**Screening of crystals that contain zinc for a target elastic constant C11**

It was to be determined which of 11 crystals that contain zinc has an elastic constant C11 of 55.26 GPa within 6.00 GPa. Candidates were calculated one after the other using MACE at the MACE-MPA-0 level.

The table below gives the formation energy of each candidate, as obtained in earlier calculations.

```json
[
  {"candidate": "Zn2Hg2SeS3 (P3m1)", "formation energy (eV/atom)": -0.4291},
  {"candidate": "ZnGa4CdO8 (F-43m)", "formation energy (eV/atom)": -1.8547},
  {"candidate": "Mg2ZnHgO4 (P4/mmm)", "formation energy (eV/atom)": -1.6550},
  {"candidate": "MgZn4S5 (I-4m2)", "formation energy (eV/atom)": -0.9319},
  {"candidate": "Cs2Zn3TeN2 (P6/mmm)", "formation energy (eV/atom)": -0.1662},
  {"candidate": "ZnSiBi2O6 (R3)", "formation energy (eV/atom)": -1.7897},
  {"candidate": "Mn6ZnAlC2 (P4/mmm)", "formation energy (eV/atom)": -0.1711},
  {"candidate": "ZnNiPCl (I-4m2)", "formation energy (eV/atom)": -0.2483},
  {"candidate": "YbZnS2 (R-3m)", "formation energy (eV/atom)": -1.2972},
  {"candidate": "LiMg2Zn (Heusler)", "formation energy (eV/atom)": -0.1221},
  {"candidate": "ZnPbTe2 (R-3m)", "formation energy (eV/atom)": -0.2892}
]
```

Since, for crystals that contain zinc, a higher formation energy has mostly been accompanied by a lower elastic constant C11 in earlier results, candidates are chosen with this in view. The search was started with MgZn4S5. Its elastic constant C11 was found to be 116.10 GPa. A result above the target was obtained, so ZnPbTe2 was selected, having a higher formation energy of -0.2892 eV/atom. The calculation gave 55.16 GPa. This crystal meets the tolerance and is recorded as the result of the search, which required two runs.